### Finding the pressure that gives LiH (rock salt) the wanted maximum zone-centre phonon frequency without LO shift

The question was which pressure brings the maximum zone-centre phonon frequency without LO shift of LiH (rock salt) to 739 cm⁻¹, give or take 20 cm⁻¹. I answered it with PBEsol runs in VASP. The calculations can only be done at 0, 5, 10 and 20 GPa, so those are the values to pick from.

At 10 GPa, the result was 822 cm⁻¹. The value was too high. With one point I didn't know the direction, so I tried 20 GPa. That gave 948 cm⁻¹. Drawing a straight line through the last two points gives about 3.4 GPa. The closest I could run was 5 GPa, which gave 742 cm⁻¹. This lies within the tolerance of the target. The search took three runs.

Below is each run I described, in the same order.

| pressure (GPa) | max. phonon at Γ, no LO shift (cm⁻¹) |
|---|---|
| 10 | 822 |
| 20 | 948 |
| 5 | 742 |